We seek the pressure at which NaAuBr2 (R-3m) has a density of 6.411 g/cm³, within 0.020 g/cm³. The calculations use r2SCAN in VASP. The available settings are 0, 0.5, 1 and 2 GPa. No others can be used.

The first run is at 0 GPa. It gives 6.268 g/cm³. The value so far is too low. We know that pressure raises the density. The next setting is therefore 0.5 GPa. It gives 6.361 g/cm³.

Draw a straight line through the last two points. It meets the target near 0.77 GPa. At 1 GPa, the closest setting, we get 6.449 g/cm³. The target 6.411 g/cm³ lies between the results for 0.5 GPa and 1 GPa. No setting exists between these two. Neither result is within the tolerance. The best available is 1 GPa, giving 6.449 g/cm³. A line through both results meets the target at roughly 0.78 GPa.